### Selection of crystals of space group P3m1 that contain arsenic with a given bulk modulus

This section looks for a bulk modulus of 57.8 GPa, to within 2.0 GPa, among 15 crystals of space group P3m1 that contain arsenic. The bulk modulus of each candidate is computed separately with SevenNet-l3i5 in SevenNet 0.13.0. Earlier calculations give the mean nearest-neighbour distance for every candidate, as shown in the following table.

| candidate | mean nearest-neighbour distance (Å) |
|---|---|
| AlBBiAs | 2.302 |
| Ga3SbAsP | 2.458 |
| AlB2As3 | 2.147 |
| Al2InAsP2 | 2.449 |
| TaMoAsC | 2.306 |
| In3SbAsP | 2.667 |
| Al3SbAsP | 2.476 |
| Al3AsP2 | 2.391 |
| CoHgAsBr | 2.383 |
| In3Sb2As | 2.779 |
| GaInBAs3 | 2.326 |
| SrAl2GaAs | 2.715 |
| MgSnAs2 | 2.615 |
| Al3SbAs2 | 2.534 |
| Al2In4As3N3 | 2.311 |

Among crystals of space group P3m1 that contain arsenic, a larger mean nearest-neighbour distance has mostly gone with a lower bulk modulus in earlier results, and the search uses this as a guide.

1. We start with MgSnAs2, which gives 44.2 GPa.
2. The value is too low, so we turn to Al3SbAs2, whose mean nearest-neighbour distance is smaller at 2.534 Å. Its result is 58.1 GPa.

This crystal satisfies the tolerance and is the one looked for, and the search concludes after two runs.